Which of the crystals of space group P-6m2 has the Young's modulus we want

Among 10 crystals of space group P-6m2, I searched for one with a Young's modulus of 131.84 GPa, within 4.00 GPa. The calculations used MACE-MPA-0 in MACE, one candidate per run. Here is the volume per atom of each candidate, taken from earlier calculations.

```
candidate   volume per atom (Å³)
Ge3C                        18.3
Mn2Co2SiGe                  12.0
TiTaSi2                     15.5
Y4P2O3                      18.5
In2CO                       15.7
Co4WMo3                     13.2
Ni2SbAs                     16.2
TiAl2W3C2                   13.4
CoNiPd                      12.8
Na6SiSe                     26.6
```

The choice was guided by earlier results for crystals of space group P-6m2. In those, a larger volume per atom mostly came with a lower Young's modulus.

Y4P2O3 came first. Its Young's modulus is 98.11 GPa.

The result is below the target. I moved to a crystal with a smaller volume per atom, Ni2SbAs with 16.2 Å³. It comes out at 129.87 GPa.

This is the one. The search among the crystals stops here.